**Searching crystals of four elements for one with a wanted density of states near the Fermi level**

The question was which of 13 crystals of four elements comes to a density of states near the Fermi level of 0.29 states/eV per atom, within 0.02 states/eV per atom. I calculated the density of states near the Fermi level one candidate at a time with HSE12 in the unnamed code. For the structures, I took the ones previously relaxed with r2SCAN.

Below is a table of the candidates with their mean atomic mass, known in advance.

| candidate | structure | mean atomic mass (u) |
|---|---|---|
| ZrHf2TaN4 | P3m1 | 85.65 |
| AlGa3PN3 | P3m1 | 38.64 |
| TaWCN | Pmm2 | 97.70 |
| TaNbRu3W | P4mm | 126.82 |
| AlSb3PN3 | P3m1 | 58.16 |
| Zr3NbC2N2 | R-3m | 52.33 |
| AlIn3PN3 | P3m1 | 55.55 |
| HfTaNbRu3 | P4mm | 125.93 |
| TaNbCN | Pmm2 | 74.97 |
| TiTaNbRu3 | P4mm | 104.16 |
| ZrTaNbRu3 | P4mm | 111.38 |
| ZrHf2WN4 | P3m1 | 86.01 |
| ZrHf2VN4 | P3m1 | 69.40 |

For crystals of four elements, earlier results show the mean atomic mass and density of states near the Fermi level mostly rise together: where the mean atomic mass is higher, the density of states near the Fermi level is mostly higher as well. That guided the choice.

To begin with I took Zr3NbC2N2, which gave 0.26 states/eV per atom.

This was too low, which called for a higher mean atomic mass. I chose AlIn3PN3 at 55.55 u, and the result was 0.06 states/eV per atom.

Against expectation, the value for AlIn3PN3 drifted away from the target, a sign that the mean atomic mass is not all that matters. I went on searching. Since the result was below the target, I moved to ZrHf2TaN4, with a higher mean atomic mass of 85.65 u, and got 0.28 states/eV per atom.

That matches 0.29 states/eV per atom, so this crystal is the one the search was after.